This search targets a minimum direct gap of 3.83 eV, within 0.02 eV, for SnO2 (rutile), varying the biaxial strain in the (100) plane. All runs use QSGW in VASP. The calculations used structures previously relaxed with r2SCAN. Runs can be performed at -0.75, 0, +0.75 and +1.5 %, and at no other setting.

The first run, at -0.75 %, gives 4.04 eV. The first run used the extreme setting at one end of the available range, and its value was already too high. Only settings on one side of it could therefore bring the value down, and the next run used +0.75 %, which gave 3.82 eV. The result agrees with the target of 3.83 eV within the tolerance, so no further runs were made. An interpolation between runs places exactly 3.83 eV at about +0.682 %.